### Target minimum optical phonon frequency of Na2AlBC2 (P-6m2) and the pressure that yields it

This section determines the pressure that gives Na2AlBC2 (P-6m2) a minimum optical phonon frequency of 125.9 cm⁻¹, within 1.0 cm⁻¹, from PBEsol calculations in VASP. The available settings are limited to 0, 2, 4 and 6 GPa.

The first run, at 0 GPa, gives 112.5 cm⁻¹. The result at the extreme setting lies below the target, which leaves settings on a single side. Of these, 2 GPa is the next to run, and it returns 119.1 cm⁻¹. A straight line through the last two runs reaches the target at about 4.1 GPa. The nearest available setting is 4 GPa, which gives 125.9 cm⁻¹. This lies within the tolerance of the target, and the search ends here.

The next table records the complete sequence of runs described in this section, in the order in which we made them.

| pressure (GPa) | min. optical phonon at Γ (cm⁻¹) |
|---|---|
| 0 | 112.5 |
| 2 | 119.1 |
| 4 | 125.9 |